## Finding the share of Ga replaced by Al that gives Ga5InN6 (Pm) its wanted effective electron mass

Which share of Ga replaced by Al gives Ga5InN6 (Pm) an effective electron mass of 0.23 mₑ, within 0.01 mₑ, is the question here, and calculations with PBE in VASP 6.6.1 settle it. Only the settings 0, 40, 60, 80 and 100 % enter the calculations, so the answer must come from among them.

The search starts at 0 %, where the result is 0.11 mₑ. With the first run at the edge of the range and its value too low, every remaining candidate lies on one side. The search turns to 60 % and obtains 0.21 mₑ. The linear estimate from the last two runs points to about 72 %. We run the nearest available setting, 80 %, and obtain 0.23 mₑ. This is within the tolerance of the target value, so the search ends.